# Finding the strain along [001] under uniaxial stress that gives HfVMn (Imma) a chosen volume per atom

We want the volume per atom of HfVMn (Imma) at 15.22 Å³, within 0.01 Å³. Calculations with PET-OMat-S in UPET tell us which strain along [001] under uniaxial stress achieves this. We treat the settings as a discrete list: -2, -1, 0, +1 and +2 %. A run at any value outside this list is not possible.

A first calculation at 0 % gives 15.18 Å³. So far the result is too low. We know that stretching a crystal usually gives it more volume. This points us to +2 %, and the run there gives 15.24 Å³. The last two runs, joined by a straight line, put the target at about +1.3 %. We take +1 % as the nearest setting and find 15.21 Å³. We are now within the tolerance, so no further run is needed. The search takes three runs in total.